Our goal is a crystal with a volume per atom of 13.69 Å³, within 0.50 Å³, chosen from 13 crystals that contain niobium. The calculations use PBE in VASP 6.6.1, and we run them for one candidate at a time. The following table gives the mean atomic mass of each candidate. These values are known before the search begins.

```json
[
  {"candidate": "HfNbO4 (R-3m)", "mean atomic mass (u)": 55.90},
  {"candidate": "HfTa4NbC6 (Cmmm)", "mean atomic mass (u)": 88.94},
  {"candidate": "Na3Ta2NbO9 (P-3m1)", "mean atomic mass (u)": 44.52},
  {"candidate": "Ta2NbSiO8 (P-4m2)", "mean atomic mass (u)": 50.91},
  {"candidate": "Ta4Nb2N3 (C2/m)", "mean atomic mass (u)": 105.74},
  {"candidate": "Sr2NbPbO6 (P4/mmm)", "mean atomic mass (u)": 57.13},
  {"candidate": "Hf3Nb3C5 (Cm)", "mean atomic mass (u)": 79.48},
  {"candidate": "Nb3W4Mo (Cmm2)", "mean atomic mass (u)": 138.75},
  {"candidate": "Nb3As3I2Br (Cm)", "mean atomic mass (u)": 93.02},
  {"candidate": "Sr2NbBiO6 (P4/mmm)", "mean atomic mass (u)": 57.31},
  {"candidate": "NaNbAl2O6 (P4mm)", "mean atomic mass (u)": 26.59},
  {"candidate": "Cs2TaNbS6 (Fm-3m)", "mean atomic mass (u)": 73.20},
  {"candidate": "HfNbAl4C6 (C2/m)", "mean atomic mass (u)": 37.62}
]
```

When we choose among the candidates, a pattern from earlier results helps. In crystals that contain niobium, those with a higher mean atomic mass mostly also have a larger volume per atom. We start with HfNbO4, whose volume per atom comes out as 10.67 Å³. Too low. So the next pick has a higher mean atomic mass. Hf3Nb3C5, with 79.48 u, gives 12.95 Å³. Joining the last two results with a straight line points to a mean atomic mass near 87.13 u. We choose HfTa4NbC6, whose mean atomic mass of 88.94 u is closest, and get 11.42 Å³. With HfTa4NbC6, the value went the wrong way, even though the rule of thumb suggested otherwise. This shows that the mean atomic mass alone does not decide the result. The search goes on. Since the value is too low, a crystal with a higher mean atomic mass is chosen next. This is Ta4Nb2N3, with 105.74 u, and it gives 13.50 Å³. Ta4Nb2N3 meets the target with 13.50 Å³. The search took four runs.